# Locating a target volume per atom among crystals that contain tellurium

For a set of 12 crystals that contain tellurium, a candidate with a volume per atom of 30.25 Å³, within 0.50 Å³, was sought. The calculations were performed with UPET 0.3.1 and PET-OMat-S, one candidate at a time.

The mean atomic mass of each candidate, which is already known, is listed in the following table.

| candidate | structure | mean atomic mass (u) |
|---|---|---|
| Li2InPTe | P4/mmm | 57.5 |
| ZnHgTeSe | Pmm2 | 118.1 |
| Mg4TeSeS2 | Cmmm | 46.0 |
| Cd5Te3SeS | Pm | 105.6 |
| Be5Hg2TeS6 | R3m | 54.7 |
| Pb3TeSe2 | C2/m | 151.2 |
| CdPbTeS | P4/mmm | 119.8 |
| Pb4Te2SeS | Fmmm | 149.4 |
| Pb3Te2S | Cmcm | 151.5 |
| NbTe4 | P4/mcc | 120.7 |
| Cd3Te2Se | P-6m2 | 111.9 |
| Sm2TeS2 | P-3m1 | 98.5 |

Candidates were selected with the help of earlier results for crystals that contain tellurium, which show that a higher mean atomic mass mostly coincides with a larger volume per atom.

The first candidate was Pb3Te2S, for which a volume per atom of 32.78 Å³ was obtained. The result lay above the target. Accordingly, a candidate with a lower mean atomic mass was selected, namely CdPbTeS (119.8 u), which gave 28.82 Å³. Fitting a straight line to the last two results pointed to a mean atomic mass of about 131.2 u. Next was NbTe4, with 120.7 u, the nearest available. Result: 29.96 Å³. Agreement within the tolerance was thereby obtained, and the search among the crystals was ended after three runs.